**Identifying a crystal of suitable maximum zone-centre phonon frequency without LO shift among crystals of space group P3m1**

To find a maximum zone-centre phonon frequency without LO shift of 304 cm⁻¹ within 10 cm⁻¹ among 10 crystals of space group P3m1, the candidates are calculated one by one with PBEsol in SIESTA.

For each candidate, the bulk modulus is known from earlier calculations and is given below.

```
candidate   bulk modulus (GPa)
Si5Pb                    70.61
GaInSb2                  45.55
Cd2TeS                   49.28
Al2PN                   111.43
Zn2TeS                   62.18
In3SbAsP                 53.66
ScInN2                  134.15
MgCdHgSe3                50.86
AlGa2SbAs2               62.04
TiNb2MoN4               334.24
```

Earlier results for crystals of space group P3m1 show that those with a higher bulk modulus mostly have a higher maximum zone-centre phonon frequency without LO shift. This guides the choice of candidates.

The first candidate is Al2PN, with a maximum zone-centre phonon frequency without LO shift of 638 cm⁻¹. This result is too high, so the next candidate has a lower bulk modulus: GaInSb2, with 45.55 GPa. It gives 209 cm⁻¹. A straight line through the last two results places the target at a bulk modulus of about 60.14 GPa. Of the remaining candidates, AlGa2SbAs2 comes closest with 62.04 GPa, and it gives 335 cm⁻¹. The result lies above the target. The search therefore moves to Cd2TeS, whose bulk modulus is lower at 49.28 GPa, and obtains 265 cm⁻¹. This result is too low, so the next candidate has a higher bulk modulus: In3SbAsP, with 53.66 GPa. It gives 304 cm⁻¹. The target of 304 cm⁻¹ is met by In3SbAsP at 304 cm⁻¹. In total, five runs were needed.